Step by step: matching a target Debye temperature among crystals that contain indium

Among 16 crystals that contain indium, we look for one whose Debye temperature comes to 623.0 K, allowing 7.0 K either way. We calculate the Debye temperature with PET-MAD-S 1.6 in UPET 0.3.1, one crystal at a time.

We already know the mean atomic mass of every candidate. It is shown in the table below.

| candidate | mean atomic mass (u) |
|---|---|
| In4GeSb2Se (I-42m) | 107 |
| In4Sb2AsP (P3m1) | 101 |
| Li2In2SeS3 (C2) | 52 |
| LuIn2Si (P4/mmm) | 108 |
| GaInP2 (Cm) | 62 |
| InP (zinc blende) | 73 |
| GaIn3Sb2P2 (Fmm2) | 90 |
| InAg2Au (P-3m1) | 132 |
| In4Sb2PN (R3m) | 93 |
| AlIn2SbP2 (I-4m2) | 73 |
| Ga2InAsN2 (P3m1) | 60 |
| Ga4InAs4N (R3m) | 71 |
| AlIn4Sb3As2 (Cm) | 100 |
| Ga3InCd2S8 (C2) | 58 |
| In8AsP7 (Cm) | 76 |
| AlInO3 (P6_3/mmc) | 38 |

Earlier calculations on crystals that contain indium show a trend that guides our choice: crystals of this kind with a higher mean atomic mass mostly have a lower Debye temperature.

The first candidate is Li2In2SeS3. Its Debye temperature comes out as 252.2 K. Too low, so next comes AlInO3 with a lower mean atomic mass of 38 u, giving 619.8 K. Because this result is within the tolerance, this crystal is the one we were looking for.